Screening crystals that contain zinc for a target transverse speed of sound

The question is which of 11 crystals that contain zinc reaches a transverse speed of sound of 1.478 km/s within 0.050 km/s. Calculations with SevenNet-0 in SevenNet 0.13.0 address one candidate at a time. The mean atomic mass of each candidate is already known:

```
candidate	mean atomic mass (u)
Zn3Al (P6_3/mmc)	56
ZrZn2 (cubic Laves)	74
ZnCuO2 (P4/mmm)	40
Zn4SO3 (P-43m)	43
RbZn2BCl2O3 (R32)	38
HfZn4SiO8 (I-4)	43
Mn3ZnGe2 (P6/mmm)	63
MgZn4O5 (I-4m2)	37
Zn2SnPbAs4 (Ama2)	95
ZnGaAgSe3 (Cm)	80
Zn2SiGeN4 (Pc)	36
```

Among crystals that contain zinc, a higher mean atomic mass mostly goes with a lower transverse speed of sound, according to earlier results. The search uses this.

ZnGaAgSe3 is calculated first: 1.648 km/s. A candidate with a higher mean atomic mass should bring the value down. The next one is Zn2SnPbAs4, whose mean atomic mass is 95 u, and it gives 1.459 km/s. This crystal is the one sought. Search complete.